The biaxial strain in the (0001) plane is sought at which the in-plane stress of HfNb3O8 (R-3m) comes to 2.304 GPa, to within 0.300 GPa. Runs use r2SCAN with VASP. The answer is limited to the computed settings, which are -2, -1, +1 and +2 %.

A first calculation at +2 % yields 5.477 GPa. So far the value is too high. It is known that more stretching needs more tensile stress. Accordingly −1 % is tried next and yields −1.371 GPa. By linear estimate from the last two runs, the target lies near +0.6 %. The run at +1 %, the closest setting available, gives 2.499 GPa. This value is close enough to 2.304 GPa, so no further runs are needed. Total: three runs.